At which pressure does Sr3BiAs (Pm-3m) have a mean nearest-neighbour distance of 3.081 Å, within 0.007 Å? Calculations with PBE in CP2K 2026.2 provide the answer. It is worth keeping in mind that the runs are limited to a fixed set of settings, namely 0, 1.5, 3 and 4.5 GPa.

Our first run is at 0 GPa. It gives 3.198 Å.

As pressure usually brings the atoms closer together, and the present value is too high, the search moves towards 1.5 GPa. With this setting we obtain 3.147 Å.

A linear estimate based on the last two runs places the target at roughly 3.4 GPa. At 3 GPa, the closest setting we can use, the result is 3.105 Å.

Drawing a straight line through the last two results, we expect the target near 3.9 GPa. We run the closest available setting, 4.5 GPa, and obtain 3.068 Å.

No setting meets the tolerance. The target of 3.081 Å falls between the results for the neighbouring settings 3 GPa and 4.5 GPa, and there is no setting between these two to try. Of the two, 4.5 GPa comes closer, giving 3.068 Å. Interpolating linearly, we would expect the target near 4.0 GPa.